# Biaxial strain in the (001) plane and the band gap of ZrGeO4 (I4_1/a)

The aim is to find the biaxial strain in the (001) plane for which ZrGeO4 (I4_1/a) has a band gap of 5.973 eV, to within 0.020 eV. Calculations with HSE06, carried out in the unnamed plane-wave code, serve this purpose. For this purpose, computations are limited to the values -1.5, -0.75, 0, +0.75 and +1.5 %.

An initial calculation at 0 % yields 5.828 eV. This value is too low, and a single run does not indicate in which direction to proceed. A second run is therefore made at -1.5 %, giving 5.976 eV. With this result the target of 5.973 eV is met within the tolerance, and the search is complete.